We want the strain along [001] under uniaxial stress at which PbTe (rock salt) has a minimum direct gap of 1.157 eV, within 0.002 eV. The calculations for this are done with HSE06@PBE in GPAW 26.7.0. A different method, PBE, was used earlier to relax the crystal structures. For this question, the runs are limited to -2, -1, 0, +1 and +2 %. Other settings cannot be computed here.

We start at 0 % and get 1.143 eV. We are below the target, and one run is not enough to know the direction. So the next run is at +2 %, and it gives 1.162 eV. Between 0 % and +2 % the value passes the target, so we run at +1 % next and get 1.157 eV. Good, that lies within the tolerance of the target value. The search ends here.

The table below lists every run described above, in the order in which it was made.

```
strain (%)  minimum direct gap (eV)
0                             1.143
2                             1.162
1                             1.157
```